**Target elastic constant C11: a search through crystals with the cubic perovskite structure**

The question is which of 11 crystals with the cubic perovskite structure has an elastic constant C11 of 75.63 GPa, within 6.00 GPa. The elastic constant C11 is calculated with PET-OMat-S in UPET 0.3.1, one candidate at a time.

Known values of the volume per atom from earlier calculations are listed for all candidates.

| candidate | volume per atom (Å³) |
|---|---|
| RbCaF3 | 18.4 |
| CsBaI3 | 62.6 |
| YFeTe3 | 27.5 |
| BaPbO3 | 16.5 |
| MgCoO3 | 10.0 |
| SrAuH3 | 12.5 |
| CsSnF3 | 22.2 |
| KPdF3 | 15.9 |
| RbSnBr3 | 40.6 |
| KNiF3 | 13.5 |
| ScAlO3 | 9.7 |

Earlier results for crystals with the cubic perovskite structure show a trend. Those with a larger volume per atom mostly have a lower elastic constant C11. This guides the choice of candidates. The first candidate is SrAuH3. Its elastic constant C11 comes out as 107.20 GPa. The last result is too high. A crystal with a larger volume per atom is next. This is BaPbO3, with a volume per atom of 16.5 Å³. It gives 201.41 GPa. Against expectation, BaPbO3 moved the result away from the target. The volume per atom does not explain everything. Since the value is too high, RbSnBr3 follows. Its volume per atom of 40.6 Å³ is larger. The calculation gives 44.59 GPa. The value lies below the target. So the next candidate should have a smaller volume per atom. YFeTe3 is chosen, at 27.5 Å³. Its result is 48.36 GPa. The last result is too low. A crystal with a smaller volume per atom is next. This is CsSnF3, with a volume per atom of 22.2 Å³. It gives 74.41 GPa. The tolerance is met. This crystal is the result of the search.